For Co2NiRuSi8 (Cm), the pressure is varied until the mean nearest-neighbour distance equals 2.306 Å within 0.003 Å. Each run uses optB88-vdW in VASP. The available settings are restricted to 0, 4, 8 and 12 GPa.

A first calculation at 0 GPa gives 2.336 Å. So far the result is too high. It is known that pressure usually brings the atoms closer together. The next setting is therefore 4 GPa, and it yields 2.317 Å. A straight line through the two latest results gives about 6.3 GPa. The nearest setting that can be used is 8 GPa. It gives 2.300 Å. Final state of the search: no setting within the tolerance. The results for the neighbouring settings 4 GPa and 8 GPa enclose 2.306 Å. Of the two, 8 GPa comes closest, at 2.300 Å. The straight-line estimate for reaching the target is about 6.6 GPa.